This section finds, by PBEsol calculations in VASP 6.6.1, the biaxial strain in the (001) plane at which the in-plane stress of BaO (rock salt) comes within 0.4 GPa of -2.1 GPa. Calculations are available only at -2.4, -1.2, +1.2 and +2.4 %.

The search begins at +1.2 % with a result of 1.6 GPa.
The result is too high. The next setting, -1.2 %, was taken on the side indicated by the fact that more stretching needs more tensile stress. It gave -2.0 GPa.
The deviation from the target -2.1 GPa is within the tolerance, so the search stops here.